Matching a target formation energy among crystals that contain scandium

Target: a formation energy of −1.619 eV/atom, within 0.100 eV/atom. Candidates: 9 crystals that contain scandium. Method: PBEsol in VASP 6.6.1, one calculation per candidate.

Here is the mean nearest-neighbour distance for each candidate, taken from earlier calculations.

| candidate | mean nearest-neighbour distance (Å) |
|---|---|
| ScTiBi2O6 (R3) | 2.079 |
| Sc2B3N5 (C2) | 1.608 |
| ScAgPt3O8 (R3m) | 2.045 |
| Sc3BiO6 (R32) | 2.098 |
| ScNbC2 (R-3m) | 2.236 |
| MgSc2ZrO6 (P2_1/c) | 2.037 |
| Sc2Nb2Al3GaSb4 (Cm) | 2.812 |
| Sc5AlN6 (P-6m2) | 2.099 |
| YScNb2O8 (P2) | 1.951 |

For crystals that contain scandium, earlier data suggest the mean nearest-neighbour distance and the formation energy mostly rise together: a larger mean nearest-neighbour distance usually means a higher formation energy. This steers the search.

1. For the first candidate, ScNbC2, the calculated formation energy is −0.691 eV/atom.
2. Too high, so the next pick has a smaller mean nearest-neighbour distance. That is YScNb2O8, at 1.951 Å, and it comes out at −3.225 eV/atom.
3. Joining the last two results with a straight line suggests a mean nearest-neighbour distance near 2.132 Å. Among those left, Sc5AlN6 is nearest with 2.099 Å. It comes out at −1.805 eV/atom.

Result: no crystal found. The expected mean nearest-neighbour distance is somewhere between 2.099 Å and 2.236 Å, going by the data so far and the rule used to pick candidates. No untried candidate lies in that interval. For reference, the closest value came from Sc5AlN6: −1.805 eV/atom.